Determination of the share of Ni replaced by Ir yielding a specified density for Ni3PdSi4 (Pm)

A density of 11.36 g/cm³, within 0.20 g/cm³, was sought for Ni3PdSi4 (Pm) by varying the share of Ni replaced by Ir. All runs were performed with MACE-MPA-0 in MACE 0.3.16. Only the values 0, 16.7, 50, 83.3 and 100 % can be sampled in the calculations.

At 50 %, the first calculation yielded 9.00 g/cm³. As the value was too low and the direction of change was not yet known, a second run was made at 83.3 %. It gave 10.55 g/cm³. Continuing in the same direction, a run was made at 100 %, which yielded 11.29 g/cm³. This result is within the tolerance, so the search was concluded.

The calculations described above are collected in the table that follows, in the order in which they were made.

| share replaced (%) | density (g/cm³) |
|---|---|
| 50 | 9.00 |
| 83.3 | 10.55 |
| 100 | 11.29 |